## Which of the crystals with the spinel structure reaches the wanted band gap

We searched 12 crystals with the spinel structure for one with a band gap of 1.2 eV, to within 0.1 eV. Candidates were calculated one after the other with PBE in FLEUR. The crystal structures used here had been relaxed beforehand with PBEsol.

For all candidates, the mean atomic mass is already known. The values are given in the following table.

| candidate | mean atomic mass (u) |
|---|---|
| ZnAl2S4 | 35.4 |
| Cr2CuSe4 | 69.1 |
| MgIr2O4 | 67.5 |
| HfZn2O4 | 53.3 |
| Mg2SnO4 | 33.0 |
| FeNi2Te4 | 97.7 |
| MgIn2O4 | 45.4 |
| MgIn2S4 | 54.6 |
| ZnAl2O4 | 26.2 |
| Al2CdS4 | 42.1 |
| ZnAl2Se4 | 62.2 |
| LiTi2O4 | 23.8 |

For crystals with the spinel structure, earlier results indicate that the band gap is mostly smaller where the mean atomic mass is higher. The choice of candidates follows this trend.

The search begins with Mg2SnO4. Its band gap is 2.1 eV.

This is above the target, so we turned to MgIn2O4, whose mean atomic mass of 45.4 u is higher. Its result is 2.1 eV.

This is too high, so the next candidate should have a higher mean atomic mass. We chose ZnAl2Se4, with a mean atomic mass of 62.2 u, which gives 1.6 eV.

The linear estimate based on the last two results is a mean atomic mass of about 75.6 u. We therefore calculated Cr2CuSe4, whose mean atomic mass of 69.1 u is the closest among those left, and obtained 0.0 eV.

From the last two results, a straight line suggests a mean atomic mass of about 63.9 u. The nearest candidate still available is MgIr2O4, with 67.5 u, and its result is 1.2 eV.

With this result, the crystal is identified after five runs.